Searching among crystals that contain gallium for a chosen effective electron mass

Out of 11 crystals that contain gallium, one is sought whose effective electron mass equals 0.34 mₑ within 0.01 mₑ. The effective electron mass is computed candidate by candidate with LDA in GPAW 26.7.0. The geometries used here come from an earlier relaxation with PBEsol. For each candidate, earlier calculations provide the band gap. They are summarised below.

| candidate | band gap (eV) |
|---|---|
| Ga3AlAs4 (P3m1) | 0.550 |
| Al2Ga3InP6 (P-4m2) | 1.280 |
| AlGaCdS4 (I-4) | 2.308 |
| Ga2CdO4 (Cc) | 0.983 |
| AlGaIn2O6 (P-6m2) | 1.770 |
| ZnBeGaCuS4 (I-4) | 1.858 |
| AlGa2In3P6 (C2) | 1.097 |
| Ga3AlN4 (Amm2) | 2.393 |
| LiGaO2 (I4_1/amd) | 3.273 |
| ZnGa4CdO8 (F-43m) | 1.976 |
| AlGaO3 (Pmn2_1) | 2.466 |

In crystals that contain gallium, the effective electron mass has mostly increased with the band gap in earlier results. The search relies on this tendency when choosing candidates.

The search starts with AlGa2In3P6, which gives 0.10 mₑ. Since the result is too low, a candidate with a larger band gap is chosen. LiGaO2 has a band gap of 3.273 eV and gives 0.35 mₑ. With this result the sought crystal is found. The search is complete.